## Target density of Mg2HfSiO6 (R3): scan over strain along [0001] under uniaxial stress

The density of Mg2HfSiO6 (R3) was to be brought to 5.73 g/cm³, within 0.01 g/cm³, by choice of the strain along [0001] under uniaxial stress. The runs used PET-OMat-S in UPET. Runs were possible only at the following settings: -1.2, 0, +1.2 and +2.4 %.

The run at 0 % came first and gave 5.68 g/cm³. The result up to this point was too low, and stretching a crystal usually lowers its density. The search therefore went on with -1.2 %, which gave 5.73 g/cm³. The result fell within the tolerance, and no further runs were needed.